Here the target is a lattice parameter b of 3.4204 Å for NiGe (Pnma), within 0.0020 Å, and the quantity we vary is the pressure. Calculations are done with PET-OMAD-S in UPET. Keep in mind that calculations are available only at 0, 3, 6 and 9 GPa, so the answer has to be one of these settings.

We start at 0 GPa and obtain 3.4645 Å. So far the result is too high. Recall that pressure usually shortens the lattice parameters. Following that, we try 3 GPa next and obtain 3.4412 Å.

The linear estimate through the last two runs is about 5.7 GPa. At 6 GPa, the nearest setting available, the result is 3.4341 Å. We moved in the right direction but fell short, so the next run is at 9 GPa, further on. It gives 3.4212 Å. That is close enough to the target of 3.4204 Å, and the search ends after four runs.

The following table gathers every run from the steps above, in the order they were made.

| pressure (GPa) | b (Å) |
|---|---|
| 0 | 3.4645 |
| 3 | 3.4412 |
| 6 | 3.4341 |
| 9 | 3.4212 |